## Locating a desired minimum direct gap among crystals of three elements

To find a crystal with a minimum direct gap of 3.474 eV (tolerance 0.200 eV) among 12 crystals of three elements, we calculated candidates individually with HSE06@PBE in GPAW. Structural relaxation had been carried out beforehand with LDA.

Already known for all candidates, the mean atomic mass is shown below.

| candidate | mean atomic mass (u) |
|---|---|
| Ge5Te4S (Cm) | 90.6 |
| Ga3AsP2 (I-4m2) | 57.7 |
| Al2GaP3 (P3m1) | 36.1 |
| Ga2CdS4 (I-4) | 54.3 |
| Ge5SnN8 (R-3m) | 42.4 |
| K2SeBr6 (Fm-3m) | 70.7 |
| LiBiF4 (R-3m) | 48.7 |
| MgSiO3 (Pbcn) | 20.1 |
| K2TeCl6 (Fm-3m) | 46.5 |
| Ge2SnO6 (C222) | 40.0 |
| Al2SbAs (R3m) | 62.7 |
| AgGaS2 (I-42d) | 60.4 |

The choice of the next candidate was based on earlier results for crystals of three elements, in which a higher mean atomic mass mostly accompanies a smaller minimum direct gap.

1. The first candidate, K2SeBr6, gives a minimum direct gap of 2.856 eV.
2. With the value below the target, we turned to Al2SbAs, whose mean atomic mass is lower at 62.7 u, giving 1.192 eV.
3. Against the expected trend, Al2SbAs moved the result further from the target. Since the mean atomic mass does not account for everything, we continued. Next, Ge2SnO6 was chosen for its lower mean atomic mass of 40.0 u, since the previous value was too low. It yields 4.572 eV.
4. From the last two results, a straight line meets the target at a mean atomic mass of roughly 47.4 u. Among those left, K2TeCl6 is nearest with 46.5 u, and its result is 3.419 eV.

With this result within the tolerance, the crystal meets the target of 3.474 eV, and no further candidates were examined.